At which biaxial strain in the (11-20) plane does the extinction coefficient at 589 nm of MoSe2 (P6_3/mmc) come to 0.591, within 0.009? Calculations with r2SCAN+D3(BJ) (shifted to the DSH gap) in VASP 6.6.1 are used to answer this. Only the following settings can be computed: 0, +0.8, +1.6 and +2.4 %.

The first run, at 0 %, gives 0.417. Starting from an extreme setting gave a value that is too low. That leaves settings on one side only, and the next run, with +0.8 %, gives 0.481. A linear estimate based on the last two runs gives roughly +2.17 %. The next run uses +2.4 %, nearest to that, and yields 0.591. This run is within the tolerance. No further settings are tried.